Among 8 crystals that contain lead, the one with a band gap of 0.356 eV, within 0.050 eV, was sought. The band gap was calculated for one candidate at a time at the PBE+U level with SIESTA 5.4.2. The crystal structures had been relaxed beforehand with r2SCAN.

The mean atomic mass of each candidate, which is already known, is listed in the following table.

| candidate | structure | mean atomic mass (u) |
|---|---|---|
| SnPbO3 | cubic perovskite | 74.8 |
| Sr2TiPbO6 | P4/mmm | 52.6 |
| ZrSn2Pb3O9 | Cmmm | 72.9 |
| ZrHf2Pb3O9 | Cmmm | 80.9 |
| HfPbO3 | cubic perovskite | 86.7 |
| PbTiO3 | cubic perovskite | 60.6 |
| ZrTi2Pb3O9 | Cmmm | 63.5 |
| PbZrO3 | cubic perovskite | 69.3 |

Among crystals that contain lead, a higher mean atomic mass has been found in earlier results to go mostly with a larger band gap, and the selection was guided accordingly.

1. A value of 1.120 eV was obtained for the first candidate, SnPbO3.
2. As the value was too high, PbTiO3 was taken next because of its lower mean atomic mass of 60.6 u. A value of 1.940 eV was obtained.
3. Contrary to expectation, the value obtained for PbTiO3 lies further from the target, showing that the mean atomic mass alone does not govern the outcome. The search was continued. Since the value exceeded the target, Sr2TiPbO6, with a lower mean atomic mass of 52.6 u, was calculated next, yielding 0.358 eV.

Agreement within the tolerance was thereby obtained, and the search among the crystals was ended after three runs.